Candidates: 8 crystals of three elements. Target effective hole mass: 0.7 mₑ, within 0.1 mₑ. Method: PBE+D3(BJ) in PySCF 2.15.1, one candidate at a time. The band gap of every candidate is known from earlier calculations. It is listed below.

```
candidate	structure	band gap (eV)
In6Se5S	Cm	0.33
Sn4Se3S5	P3m1	0.81
BiSb3S6	R3m	0.31
GaInSe2	P-3m1	0.42
LiHO	P4/nmm	4.42
AlGa5N6	P-6m2	1.46
Bi3SbS6	R-3m	0.37
Sn4Se5S3	Pm	0.51
```

Among crystals of three elements, a larger band gap mostly goes with a larger effective hole mass. Earlier results show this. The choice of candidate follows it.

First up: GaInSe2, with a calculated effective hole mass of 0.1 mₑ.

The value lies below the target. A candidate with a larger band gap is needed. AlGa5N6, at 1.46 eV, gives 1.7 mₑ.

Linear estimate for the band gap: about 0.81 eV. Nearest remaining candidate: Sn4Se3S5, at 0.81 eV. Result: 0.7 mₑ.

This is the crystal sought. The search ends.